## Finding the biaxial strain in the (111) plane that gives Ni2SiO4 (spinel) a chosen strain normal to the plane

For Ni2SiO4 (spinel) I look for the biaxial strain in the (111) plane at which the strain normal to the plane comes to -0.731 %, within 0.200 %, using rigid-ion Morse calculations in LAMMPS 22 Jul 2025. My calculations are limited to the following settings: -2.4, -1.2, +1.2 and +2.4 %.

I begin at +2.4 %, which gives -1.597 %. The value so far is too low. Since a crystal that is stretched in a plane usually gets thinner across it, I move to -1.2 %, which gives 0.819 %. Drawing a straight line through the last two results, I expect the target near +1.1 %. I take the closest available setting, +1.2 %, and get -0.804 %. That meets the target -0.731 % within the tolerance, and I stop.